## Finding a target formation energy among crystals that contain indium

We calculate the formation energy of 12 crystals that contain indium one by one with LDA in CP2K until one lands within 0.06 eV/atom of -0.40 eV/atom.

We already know the mean nearest-neighbour distance of each candidate from earlier calculations, listed here.

| candidate | mean nearest-neighbour distance (Å) |
|---|---|
| Al2InAs2N (I-4m2) | 2.237 |
| Sc3In2N5 (R-3m) | 2.236 |
| AlInCu2Sn2O8 (C2/m) | 1.978 |
| AlGaIn2As4 (R3m) | 2.481 |
| InTe (I4/mcm) | 2.983 |
| In2B4Sb5N (P3m1) | 2.213 |
| GaInSb2 (P-4m2) | 2.683 |
| GaIn2As3 (P3m1) | 2.525 |
| In2BiSb (P4mm) | 3.006 |
| In2S3 (R-3m) | 2.558 |
| ScIn2N3 (P3m1) | 2.107 |
| Sc2AlGa4InAs8 (Pm) | 2.466 |

The choice draws on earlier results for crystals that contain indium: where the mean nearest-neighbour distance is larger, the formation energy is mostly higher as well.

First, ScIn2N3 yields -0.80 eV/atom. The result falls short of the target. We move to a larger mean nearest-neighbour distance and take Al2InAs2N (2.237 Å), which yields -0.45 eV/atom. The result lies within the tolerance, so this is the crystal we look for, found after two runs.